## Adjusting the in-plane stress of KNiF3 (cubic perovskite) by biaxial strain in the (001) plane

The biaxial strain in the (001) plane is varied until the in-plane stress of KNiF3 (cubic perovskite) equals 2.8 GPa to within 0.6 GPa. Each run is a calculation with r2SCAN in the unnamed code. Calculations are available only at the following settings: -3, -1.5, +1.5 and +3 %.

Starting at −1.5 %, the value obtained is −3.2 GPa. At this stage the result is too low. It is known that more stretching needs more tensile stress. The search therefore moves to +1.5 %, where the calculated value is 2.6 GPa. This result is within the tolerance, and the search ends after two runs.